Calculations with GPAW 26.7.0 at the PBE+D3(BJ) level are used to find the pressure at which V2Se2S (P-3m1) has a density of 4.543 g/cm³ ± 0.020 g/cm³. Runs exist for 0, 0.5, 1 and 2 GPa only. Other settings are not covered.

The first run, at 0.5 GPa, gives 4.413 g/cm³. 1 GPa is chosen next. The value so far is too low, and pressure raises the density. The run with 1 GPa gives 4.552 g/cm³. This value meets the target within the tolerance, and the search is finished after two runs. Interpolating between the calculated points gives about 0.968 GPa for exactly 4.543 g/cm³.